### In search of the right biaxial strain in the (001) plane: the density of ZrWMo (Imma)

Calculations with vdW-DF-C09, performed in SIESTA, are used to locate the biaxial strain in the (001) plane at which ZrWMo (Imma) has a density of 11.396 g/cm³, within 0.007 g/cm³. Within this study, a crystal can be computed at -0.5, 0, +0.5 and +1 % only.

A first calculation at 0 % yields 11.349 g/cm³. It is well established that stretching a crystal usually lowers its density. As the current result was too low, the setting -0.5 % was the sensible next choice, and it returned 11.397 g/cm³. That is close enough to the target of 11.396 g/cm³, so the search stops after two runs.